Finding a crystal with a target effective hole mass among crystals of space group Pm-3m

Among 13 crystals of space group Pm-3m, which has an effective hole mass of 0.75 mₑ, within 0.08 mₑ? To find out, we calculated the effective hole mass of one candidate at a time with PBE in VASP 6.6.1.

From earlier calculations, the minimum direct gap of each candidate is known. We list these values here.

```json
[
  {"candidate": "Li4Br3Cl", "minimum direct gap (eV)": 5.2},
  {"candidate": "ScAl3N4", "minimum direct gap (eV)": 2.1},
  {"candidate": "Ca3PI3", "minimum direct gap (eV)": 1.3},
  {"candidate": "Ca3PF3", "minimum direct gap (eV)": 2.3},
  {"candidate": "Zn3CdF8", "minimum direct gap (eV)": 3.1},
  {"candidate": "Na4I3Cl", "minimum direct gap (eV)": 3.8},
  {"candidate": "Ba3CaH8", "minimum direct gap (eV)": 0.6},
  {"candidate": "Li8S3O", "minimum direct gap (eV)": 3.0},
  {"candidate": "Sc3InN4", "minimum direct gap (eV)": 0.7},
  {"candidate": "Mg3PbF8", "minimum direct gap (eV)": 5.0},
  {"candidate": "Ca3PbF8", "minimum direct gap (eV)": 5.7},
  {"candidate": "Ba4TeSe3", "minimum direct gap (eV)": 1.9},
  {"candidate": "Na4Br3Cl", "minimum direct gap (eV)": 4.3}
]
```

In earlier results for crystals of space group Pm-3m, the minimum direct gap and the effective hole mass mostly rise together, so that a larger minimum direct gap goes with a larger effective hole mass. We use this to pick candidates.

1. The first candidate is Zn3CdF8, whose effective hole mass comes out as 2.35 mₑ.
2. Too high a value calls for a smaller minimum direct gap. The next candidate is Ba3CaH8, at 0.6 eV, and it gives 0.38 mₑ.
3. A straight line through the last two results puts the target at a minimum direct gap of about 1.1 eV. Of the candidates left, Ca3PI3 comes nearest (1.3 eV), and it gives 0.39 mₑ.
4. Too low a value calls for a larger minimum direct gap. The next candidate is ScAl3N4, at 2.1 eV, and it gives 0.42 mₑ.
5. Since the result is too low, we moved to a larger minimum direct gap and calculated Li8S3O (3.0 eV), obtaining 0.79 mₑ.

This crystal therefore meets the requirement, and no further candidates need to be calculated.